Biaxial strain in the (001) plane as a control parameter for the mean nearest-neighbour distance of WMoTe4 (Pm)

For WMoTe4 (Pm), the biaxial strain in the (001) plane required to bring the mean nearest-neighbour distance to 2.7257 Å, within 0.0006 Å, was established by a series of PBE+D3(BJ) calculations with VASP 6.6.1. The search is limited to the values -3, -2, -1 and 0 %, at which calculations can be performed.

A first run at 0 % gave 2.7375 Å. The value obtained so far was too high. Since stretching a crystal usually moves its atoms apart, the search moved to -2 %, which gave 2.7308 Å. A linear estimate based on the last two results places the target near -3.5 %. The closest available setting is -3 %, at which 2.7260 Å was obtained. The target of 2.7257 Å is thus met within the tolerance, and the search was concluded after three runs.